Target effective hole mass: 0.608 mₑ, within 0.040 mₑ. Candidates: 13 sheets that contain tellurium. Calculated one by one, GLLB-SC, GPAW 26.7.0. Crystal structures: relaxed with r2SCAN first. The values here were calculated on those.

Each candidate already has a calculated band gap. The values are below.

| candidate | band gap (eV) |
|---|---|
| GeSnBi4Te8 | 0.456 |
| Al4TeSeS2 | 2.625 |
| BaIn2Te4 | 1.337 |
| Ga8TeSe3S4 | 3.120 |
| Al4Te2SeS | 2.452 |
| PtTeS | 1.277 |
| Pb2TeS | 2.006 |
| Pt4Te4SeS3 | 1.282 |
| Ga4TeSe2S | 2.408 |
| In4TeSe2S | 2.312 |
| Al4TeSe2S | 2.770 |
| ScGeBiTe4 | 1.556 |
| GaInTe2 | 2.179 |

For sheets that contain tellurium, a larger band gap mostly goes with a smaller effective hole mass. That is from earlier results. We use it to pick the next candidate. First calculation, Al4Te2SeS: 0.240 mₑ. Under target, so smaller band gap next. Candidate Pb2TeS, band gap 2.006 eV. Result: 0.349 mₑ. This is below the target, so a crystal with a smaller band gap is next: BaIn2Te4, with 1.337 eV. It gives 0.365 mₑ. Too low a result points to a smaller band gap, and PtTeS, at 1.277 eV, is calculated next, yielding 1.316 mₑ. Over target, so larger band gap next. Candidate Pt4Te4SeS3, band gap 1.282 eV. Result: 1.022 mₑ. Search stopped. The results so far and the search rule say the wanted crystal should have a band gap between 1.282 eV and 1.337 eV. No untried candidate falls in that range. Closest result: BaIn2Te4, with 0.365 mₑ.